### Selecting a crystal by maximum zone-centre phonon frequency without LO shift from crystals that contain aluminium

Of 13 crystals that contain aluminium, one is sought whose maximum zone-centre phonon frequency without LO shift comes to 288 cm⁻¹, within 20 cm⁻¹. Each candidate is calculated in turn with MACE-MPA-0+D3(BJ) in MACE 0.3.16. The mean atomic mass of each candidate is already known:

```
candidate                 mean atomic mass (u)
AlGaIn2Se6 (P-6m2)                          80
Li2LaAlO4 (C2/m)                            30
AlSb (zinc blende)                          74
Al3Ga3SbAs5 (Cm)                            66
Al2InAs3 (C222)                             66
GaAlSb2 (Cm)                                85
AlInO3 (P6_3/mmc)                           38
HfZnAl2O6 (P-3m1)                           39
LaY2AlO6 (Cm)                               44
AlInSbAs (Pmm2)                             85
YAlO3 (cubic perovskite)                    33
Y2AlGa2N5 (R-3m)                            41
SrZrAl2O6 (P4/mmm)                          33
```

Earlier results for crystals that contain aluminium show that those with a higher mean atomic mass mostly have a lower maximum zone-centre phonon frequency without LO shift. This guides the choice among the candidates. The first candidate is HfZnAl2O6, with a maximum zone-centre phonon frequency without LO shift of 832 cm⁻¹. The result is too high. A crystal with a higher mean atomic mass follows, GaAlSb2 at 85 u, and gives 305 cm⁻¹. Its result meets the target of 288 cm⁻¹ within the tolerance, and the search among the crystals ends.